**Finding a wanted net spin moment per atom among crystals of space group P-6m2**

Aim: among 9 crystals of space group P-6m2, find one with a net spin moment per atom of 1.51 μB, within 0.06 μB. Candidates are calculated one by one with LAK in VASP. The structures were relaxed beforehand with r2SCAN, a different method. Each candidate's density of states near the Fermi level, taken from earlier calculations:

```
candidate   DOS within 0.2 eV of the Fermi level (states/eV per atom)
Fe9Ni                                                             1.0
Mn4AsC2Cl                                                         0.5
Co6NiAg                                                           0.5
NiCu9                                                             0.4
Fe4AsC2Cl                                                         0.5
NiAg9                                                             0.4
Ta2Nb2CrN5                                                        0.2
Co6NiPt                                                           0.6
Co6NiIr                                                           0.7
```

For crystals of space group P-6m2, earlier results suggest that the net spin moment per atom is mostly larger where the density of states near the Fermi level is higher, so the choice follows the density of states near the Fermi level. Starting with Co6NiIr, the calculated net spin moment per atom is 1.59 μB. The result is too high. Next comes Co6NiPt, whose density of states near the Fermi level is lower (0.6 states/eV per atom). It gives 1.51 μB. With this result the search has found its crystal, after two runs.